**A target bulk modulus among crystals that contain gallium**

The target is a bulk modulus of 73.2 GPa, with a tolerance of 6.0 GPa. We compute candidates from 15 crystals that contain gallium one after the other, using PET-OMAD-S in UPET 0.3.1.

For each candidate, the formation energy is known from earlier calculations. The table lists these values.

| candidate | structure | formation energy (eV/atom) |
|---|---|---|
| GaRu | CsCl type | −0.31 |
| Ti3Ga | P6_3/mmc | −0.35 |
| HfGaPd2 | Heusler | −0.75 |
| Ga8Bi2SbP5 | R3m | −0.16 |
| YAlGaInN4 | Cm | −0.78 |
| Ga3AsPN | Imm2 | −0.23 |
| AlGaAg2Te4 | I-4 | −0.25 |
| Hf4ZnGa6Ag | C2/m | −0.39 |
| AlGa5In2As6N2 | Cm | −0.25 |
| GaIn4Sb3AsP | Cm | −0.12 |
| YGa3In2N6 | P31m | −0.48 |
| GaPt6Pb | P4/mmm | −0.28 |
| GaInP2 | P3m1 | −0.27 |
| GaPd | P2_13 | −0.70 |
| GaIn3As3P | R3m | −0.19 |

Among crystals that contain gallium, a higher formation energy has mostly gone together with a lower bulk modulus in earlier results, and the search makes use of this. The first candidate is GaIn3As3P, and its bulk modulus comes out as 58.4 GPa. Since the result is too low, we go to a lower formation energy: AlGa5In2As6N2, at −0.25 eV/atom, gives 75.4 GPa. This crystal matches the target of 73.2 GPa, and the search stops after two runs.